The aim is the biaxial strain in the (0001) plane that brings the volume per atom of MoS2 (P6_3/mmc) to 17.984 Å³, within 0.050 Å³. Calculations with PBE+D3(BJ) in VASP 6.6.1 answer this. Calculations are available only at 0, +1.2, +2.4 and +3.6 %.

The calculation at +3.6 % comes first and gives 18.317 Å³. Because stretching a crystal usually gives it more volume, a value that is too high calls for +2.4 %. This gives 17.962 Å³. The target of 17.984 Å³ is thus met within tolerance, after two runs. By interpolation, the value would be exactly 17.984 Å³ at about +2.47 %.